### Searching crystals of space group Cmcm for a chosen maximum atomic spin moment

Among 12 crystals of space group Cmcm, we search for one whose maximum atomic spin moment equals 3.1 μB to within 0.2 μB. Each candidate is calculated in turn with PBE+U in VASP 6.6.1.

The volume per atom of every candidate is already known from earlier calculations and is collected below.

```
candidate	volume per atom (Å³)
CsHfMnF7	16.26
EuTiSi2O7	12.94
Gd2Al9RhIr2	16.97
RbLiVO3	15.92
GdTl4Ni	24.68
Li4MnO4	9.91
CoWO3F2	13.35
NaVFeO4	12.82
Zr2MnO5	14.30
Rb3VSi2O7	14.80
CaYVO4	12.68
EuRh2Sn4	22.88
```

For crystals of space group Cmcm, earlier results indicate that the maximum atomic spin moment is mostly larger where the volume per atom is larger. This relation helps in choosing which candidate to try. The first candidate is Gd2Al9RhIr2, and its maximum atomic spin moment comes out as 6.9 μB. As the value is too high, the next candidate should have a smaller volume per atom. For Li4MnO4, with 9.91 Å³, the calculation gives 3.0 μB. This crystal is therefore the one being looked for, and the search stops.